### Finding the pressure that gives GaInAs2 (P-4m2) a chosen minimum optical phonon frequency

The task was to set the pressure so that GaInAs2 (P-4m2) had a minimum optical phonon frequency of 47.36 cm⁻¹, within 0.70 cm⁻¹. Calculations with PBEsol in VASP 6.6.1 answered it. The answer had to come from runs at 0, 1.5, 3, 4.5 and 6 GPa. Those were the only settings allowed.

The search began at 6 GPa, which gave 43.99 cm⁻¹. The first run sat at the edge of the available settings, and its value came out too low. That left one side to search. 4.5 GPa came next and gave 47.42 cm⁻¹.

The target was 47.36 cm⁻¹, and this result fell within the tolerance. The search ended. The runs, interpolated, put exactly 47.36 cm⁻¹ at about 4.53 GPa.